**How to pick, from crystals of three elements, a crystal with a given band gap**

The task is to pick out, from 9 crystals of three elements, one that has a band gap of 2.5 eV within 0.2 eV. We calculate the band gap for a single candidate at a time with HSE06, run in VASP. It is important to know that the atomic positions and cell shapes came from an earlier relaxation with PBEsol.

Before calculating anything, we collect the known mean atomic mass of every candidate in a table.

| candidate | structure | mean atomic mass (u) |
|---|---|---|
| CsLiO | Cmcm | 52 |
| Pb5Se2S3 | R-3m | 129 |
| HgPbSe | P4/nmm | 162 |
| LiCoO2 | P6_3mc | 24 |
| Gd2Se2O | Pnma | 98 |
| ZrGeO3 | cubic perovskite | 42 |
| Rb2MnF4 | I4/mmm | 43 |
| ScNiP | half-Heusler | 45 |
| ZrBeSi | P6_3/mmc | 43 |

A helpful pattern comes from earlier results for crystals of three elements: when the mean atomic mass is higher, the band gap is mostly smaller. We use this to decide where to look.

A first calculation for LiCoO2 gives 4.2 eV. To bring the value down toward the target, we pick a crystal with a higher mean atomic mass, namely CsLiO with 52 u. It yields 2.8 eV. This is too high, so we next try a crystal with a higher mean atomic mass: Gd2Se2O, whose mean atomic mass is 98 u. It gives 2.3 eV. So this is the crystal we were looking for, with a result close enough to 2.5 eV. The search took three runs.